## Screening of crystals of space group R3m that contain oxygen for a target effective electron mass

The question was which of 11 crystals of space group R3m that contain oxygen would reach an effective electron mass of 0.529 mₑ, to within 0.020 mₑ. To answer it, the effective electron mass was calculated for one candidate after another with PBEsol, using SIESTA 5.4.2.

The table below lists the minimum direct gap of each candidate, taken from earlier calculations.

\begin{tabular}{lr}
\hline
candidate & minimum direct gap (eV) \\
\hline
Tl3AsO3 & 1.80 \\
GaInGeO4 & 1.48 \\
KNbO3 & 2.78 \\
ScAlCdO4 & 1.73 \\
ScGaO3 & 1.98 \\
Mg2Zn2CdO5 & 0.65 \\
GaInCdO4 & 0.60 \\
K2TaNbO6 & 1.87 \\
MgCdO2 & 0.71 \\
NaCNO & 4.61 \\
BaTiO3 & 2.58 \\
\hline
\end{tabular}

The choice was guided by earlier results for crystals of space group R3m that contain oxygen, in which a larger minimum direct gap was mostly found together with a larger effective electron mass. I started with ScAlCdO4, which gave 0.314 mₑ. To bring the value up, a candidate with a larger minimum direct gap was needed. The choice was KNbO3, at 2.78 eV, and its result was 0.561 mₑ. A straight line through the last two results put the target at a minimum direct gap of about 2.64 eV. Of the remaining candidates, BaTiO3 came closest, with 2.58 eV, and it gave 0.890 mₑ. For BaTiO3, the result went the wrong way, against the rule of thumb. The minimum direct gap was therefore not the whole story, and the search continued. Because the result was too high, the search turned to a smaller minimum direct gap. Tl3AsO3, with a minimum direct gap of 1.80 eV, gave 0.519 mₑ. This was the crystal that was being looked for, so the search ended.